Which of 11 crystals that contain bismuth has an effective electron mass of 0.326 mₑ, to within 0.010 mₑ? I answer it with r2SCAN+D4 in VASP 6.6.1, one candidate after another. The geometries are those relaxed with r2SCAN+D3(BJ), a separate step with another method.

Here is the minimum direct gap for each candidate, as known from earlier calculations.

<table>
<tr><th>candidate</th><th>structure</th><th>minimum direct gap (eV)</th></tr>
<tr><td>BiBrO</td><td>Pnma</td><td>3.30</td></tr>
<tr><td>BiSbTe3</td><td>P2/m</td><td>0.47</td></tr>
<tr><td>Bi3SbTe4S2</td><td>Cm</td><td>0.55</td></tr>
<tr><td>Bi3SbTe6</td><td>Cm</td><td>0.58</td></tr>
<tr><td>BiSBr</td><td>Pnma</td><td>2.37</td></tr>
<tr><td>Bi4Te3S3</td><td>R3m</td><td>0.55</td></tr>
<tr><td>BiSbTeSe2</td><td>R3m</td><td>0.79</td></tr>
<tr><td>BiTeBr</td><td>Pnma</td><td>1.49</td></tr>
<tr><td>BiSeBr</td><td>Pnma</td><td>1.99</td></tr>
<tr><td>BiSb3Te5Se</td><td>Cm</td><td>0.32</td></tr>
<tr><td>Bi4Te3O3</td><td>R3m</td><td>1.00</td></tr>
</table>

Among crystals that contain bismuth, a larger minimum direct gap mostly goes with a larger effective electron mass, according to earlier results. That guides which candidate I try. My first calculation is for BiTeBr and gives 0.272 mₑ. The value is too low. Next is BiSeBr, with a larger minimum direct gap of 1.99 eV, and it gives 0.332 mₑ. This lies within the tolerance, so the search ends with this crystal after two runs.